## Selection from crystals of space group Cm by maximum zone-centre phonon frequency without LO shift

It was to be found which of 10 crystals of space group Cm reaches a maximum zone-centre phonon frequency without LO shift of 298.4 cm⁻¹, within 20.0 cm⁻¹. For this, the candidates were calculated one at a time with PBEsol, using the unnamed plane-wave code.

Listed below is the mean nearest-neighbour distance of each candidate, taken from earlier calculations.

```
candidate   mean nearest-neighbour distance (Å)
Al7AsP6                                   2.373
In6SbAsP4                                 2.572
CaMg3Se4                                  2.590
Al6SbAsP4                                 2.396
Ga6SbAsP4                                 2.382
AlGaIn2P4                                 2.404
Ti3NbCN3                                  2.109
Sc3GaP4                                   2.455
Ge2SnTe2Se                                2.787
Y2ScBN4                                   1.794
```

Among crystals of space group Cm, earlier results indicate that the maximum zone-centre phonon frequency without LO shift is mostly lower where the mean nearest-neighbour distance is larger. This served as a guide in the search.

For Al6SbAsP4, the first candidate, the maximum zone-centre phonon frequency without LO shift came out as 435.0 cm⁻¹. The result exceeded the target, and Sc3GaP4, whose mean nearest-neighbour distance was 2.455 Å, was chosen for its larger mean nearest-neighbour distance. It gave 343.7 cm⁻¹. Too high a result was obtained, and the next candidate, In6SbAsP4, was picked for its larger mean nearest-neighbour distance of 2.572 Å. Its result is 323.3 cm⁻¹. A linear estimate from the last two results places the target at a mean nearest-neighbour distance of about 2.715 Å. The nearest remaining candidate is Ge2SnTe2Se, at 2.787 Å, which gave 169.6 cm⁻¹. A straight line through the last two results puts the target at a mean nearest-neighbour distance of about 2.607 Å. Of the candidates left, CaMg3Se4 comes nearest (2.590 Å), and it gave 299.4 cm⁻¹. This crystal is therefore the one that was looked for, and the search was ended there.